At which strain along [001] under uniaxial stress does the minimum direct gap of LaAlO3 (Imma) come to 3.703 eV, within 0.009 eV? We answer this with PBEsol calculations in VASP. Runs are available at -1, 0, +1 and +2 % and at no other setting.

We start at -1 % and obtain 3.816 eV.

With the first run at an end setting already too high, the search continues in the one direction left open. It tries +1 % and obtains 3.707 eV. The result lies within the tolerance, which ends the search after two runs.